At which share of Zn replaced by Mg does the band gap of ZnCdTe2 (P-4m2) reach 1.19 eV, within 0.02 eV? Calculations with PBEsol in VASP 6.6.1 answer this. Only the values 0, 25, 50, 75 and 100 % can be sampled in the calculations.

We start at 100 %. The result is 1.42 eV. Run one used the outermost setting, and the value came out too high. The remaining settings are all on one side. The search moved to 50 %. This run gave 1.12 eV. A setting between 50 % and 100 % is next, since the target lies between their results. At 75 %, the value is 1.18 eV. This result lies close enough to the target of 1.19 eV. The search stops after three runs. Between the runs, an interpolation puts the exact value of 1.19 eV at about 76.0 %.